# Worked exercise: finding the pressure that gives Nb4VC5 (R-3m) a chosen density

Exercise: find the pressure for which the density of Nb4VC5 (R-3m) equals 7.401 g/cm³ to within 0.010 g/cm³. We use PET-MAD-S 1.6, as implemented in UPET. The allowed settings are 0, 2, 4 and 6 GPa, and no others.

The first run is at 2 GPa. It gives 7.431 g/cm³. Physics helps here: pressure raises the density. The current value is too high. So we move to 0 GPa. Its result is 7.367 g/cm³. No available setting meets the tolerance. The target 7.401 g/cm³ falls between the results for 0 GPa and 2 GPa, which are neighbours. We report 2 GPa as the closest, giving 7.431 g/cm³. Linear interpolation puts the target near 1.1 GPa.